For AuRuGe2 (Pmn2_1), the biaxial strain in the (100) plane is varied until the in-plane stress is -3.68 GPa within 0.50 GPa. Each run is a PBEsol calculation in VASP 6.6.1. We can run at -2, -1, +1 and +2 %, nothing in between.

Run one is at -1 % and gives -2.15 GPa.

Current result too high, and more stretching needs more tensile stress, so the search moves to -2 %. Result: -4.58 GPa.

No available setting gives -3.68 GPa within the tolerance. Between the neighbours -2 % and -1 % it would be reached at about -1.6 %, judging by a straight line through their results. Closest run: -2 %, -4.58 GPa.